The aim is to find, among 14 crystals of space group Imm2 that contain nitrogen, one with a Debye temperature of 555.14 K to within 10.00 K. I compute the Debye temperature for one candidate at a time using PET-OMat-S in UPET.

From earlier calculations, I have the following values of volume per atom for the candidates.

\begin{tabular}{lr}
\hline
candidate & volume per atom (Å³) \\
\hline
Zr3HfTiN5 & 11.59 \\
Ga5AsP3N & 19.28 \\
Ta3NbN4 & 10.79 \\
In5AsP3N & 24.57 \\
Ta5NbC2N4 & 11.76 \\
HfMoN2 & 11.08 \\
Ga5As4N & 20.89 \\
TiTa5C3N3 & 11.78 \\
AlGa2AsN2 & 14.70 \\
VMoN2 & 9.40 \\
HfTiNbN3 & 10.85 \\
ZrHf2TiVN5 & 10.91 \\
Al5AsP3N & 18.73 \\
Ti3MoCN & 12.87 \\
\hline
\end{tabular}

Among crystals of space group Imm2 that contain nitrogen, a larger volume per atom has mostly gone with a lower Debye temperature in earlier results, and I rely on this to choose among the candidates.

1. For the first candidate, Ta5NbC2N4, the calculation gives 533.25 K.
2. Too low. A crystal with a smaller volume per atom comes next, namely ZrHf2TiVN5 at 10.91 Å³, which gives 485.91 K.
3. Contrary to the rule of thumb, ZrHf2TiVN5 lies further from the target, which shows that the volume per atom alone does not decide the outcome. Since the value is too low, the next candidate should have a smaller volume per atom. I take VMoN2 (9.40 Å³), which yields 813.88 K.
4. Following a straight line through the last two results, the target should lie near a volume per atom of 10.59 Å³. The closest remaining candidate, Ta3NbN4 at 10.79 Å³, gives 607.17 K.
5. The result exceeds the target. I therefore choose HfTiNbN3, whose volume per atom is larger at 10.85 Å³, and obtain 551.20 K.

This crystal is the one sought, as its value is close enough to 555.14 K to meet the tolerance.